Among 13 films that contain zinc, an ionisation energy of 7.5 eV (tolerance 0.1 eV) is sought. Each candidate is calculated in turn with HSE06@PBE using GPAW 26.7.0. The crystal structures had been relaxed beforehand with PBE.

Candidates and their band gap, from prior calculations:

```json
[
  {"candidate": "Mg2Zn3SnSe3S3(10-10)", "crystal structure": "P31m", "film": "18.1 Å", "band gap (eV)": 1.931},
  {"candidate": "ZnSnO3(100)", "crystal structure": "C2/m", "film": "10.4 Å", "band gap (eV)": 3.263},
  {"candidate": "Mg2ZnCdO4(110)", "crystal structure": "P4mm", "film": "8.9 Å", "band gap (eV)": 2.458},
  {"candidate": "Zn2CdTe3(11-20)", "crystal structure": "P3m1", "film": "6.7 Å", "band gap (eV)": 2.347},
  {"candidate": "Mg3Zn2O5(0001)", "crystal structure": "–", "film": "11 Å, Zn at the surface", "band gap (eV)": 3.625},
  {"candidate": "MgZnCdO3(11-20)", "crystal structure": "P3m1", "film": "5.0 Å", "band gap (eV)": 2.909},
  {"candidate": "ZnBeO2(11-20)", "crystal structure": "P3m1", "film": "7.4 Å", "band gap (eV)": 4.242},
  {"candidate": "Sr2ZnCdP2F2(100)", "crystal structure": "–", "film": "8 Å, Cd at the surface", "band gap (eV)": 1.091},
  {"candidate": "ZnGeN2(010)", "crystal structure": "Pna2_1", "film": "13.0 Å", "band gap (eV)": 2.825},
  {"candidate": "ZnBeSe2(110)", "crystal structure": "I-42d", "film": "5.8 Å", "band gap (eV)": 3.045},
  {"candidate": "Li2Zn3InN3(110)", "crystal structure": "–", "film": "10 Å, In at the surface", "band gap (eV)": 1.744},
  {"candidate": "Zn2Cd2Hg2Te3Se3(010)", "crystal structure": "–", "film": "9 Å, Se at the surface", "band gap (eV)": 1.420},
  {"candidate": "MgZn2CdO4(11-20)", "crystal structure": "P3m1", "film": "5.0 Å", "band gap (eV)": 2.998}
]
```

The choice follows a trend seen in earlier results for films that contain zinc: where the band gap is larger, the ionisation energy is mostly higher. First calculated: Li2Zn3InN3(110), at 4.9 eV. The value is below the target, so Mg3Zn2O5(0001) comes next. Its band gap, 3.625 eV, is larger, and its result is 7.2 eV. Joining the last two results by a straight line, the target corresponds to a band gap near 3.870 eV. Next is ZnBeO2(11-20), at 4.242 eV, giving 7.5 eV. The target value 7.5 eV is met by this crystal, and the search stops.